Searching crystals of four elements for a target net spin moment per atom

We search 8 crystals of four elements for a net spin moment per atom of 0.10 μB within 0.01 μB, computing one candidate at a time with PBE in the unnamed code.

For each candidate we already know the density of states at the Fermi level from previous calculations, as the table shows.

```
candidate   structure  DOS at the Fermi level (states/eV per atom)
TiRuPb2O6       Fm-3m                                         0.25
TiRuPb2O6        I4/m                                         0.26
RbYV2O6        P4/mmm                                         0.31
TiNbMn2O6          R3                                         0.42
ZnCuSn2O6          R3                                         0.49
Mn3Ru3AsP2      P-62m                                         0.53
BaMnPbAs         Imm2                                         0.53
BaMnPbSb         Imm2                                         0.67
```

Past results for crystals of four elements guide the search. In these crystals a higher density of states at the Fermi level mostly means a smaller net spin moment per atom. The search begins with RbYV2O6. The calculation yields a net spin moment per atom of 0.19 μB. Since the value exceeds the target, ZnCuSn2O6 comes next, with a higher density of states at the Fermi level of 0.49 states/eV per atom. It gives 0.10 μB. The value is close enough to 0.10 μB, so this crystal is the answer.